Which of 8 crystals of space group P-4m2 has a lattice parameter a of 4.231 Å, within 0.010 Å, is examined here with PBEsol+SOC in VASP, the lattice parameter a being calculated for one candidate at a time. Each candidate's mean atomic mass, already known, is given in the table below.

```
candidate,mean atomic mass (u)
MgZnTe2,86.2
Ge3Sn,84.1
ZnCdTe2,108.2
Ge3Pb,106.3
HgZnTe2,130.3
SiGe3,61.5
Al2SbAs,62.7
ZnPbTe2,131.9
```

Earlier results for crystals of space group P-4m2 show that those with a higher mean atomic mass mostly have a larger lattice parameter a. This trend was used to guide the choice of candidates.

The first crystal examined is HgZnTe2, and its lattice parameter a is 4.437 Å. To lower the result, a crystal with a lower mean atomic mass is selected: Ge3Pb (106.3 u). Its calculation yields 4.237 Å. This crystal is therefore the one that was sought, and the search was concluded after two runs.